Using PBEsol in SIESTA, I searched for the pressure at which NiSi2 (fluorite) has a density of 5.108 g/cm³, within 0.030 g/cm³. Only the settings 0, 5, 10, 15 and 20 GPa are open to calculation here.

My first run was at 0 GPa, and the result is 4.826 g/cm³. So far the value is too low. Since pressure raises the density, I moved to 10 GPa, which gives 5.109 g/cm³. The result meets the target of 5.108 g/cm³ within the tolerance, so the search ends after two runs. Between the runs, an interpolation puts exactly 5.108 g/cm³ at about 9.96 GPa.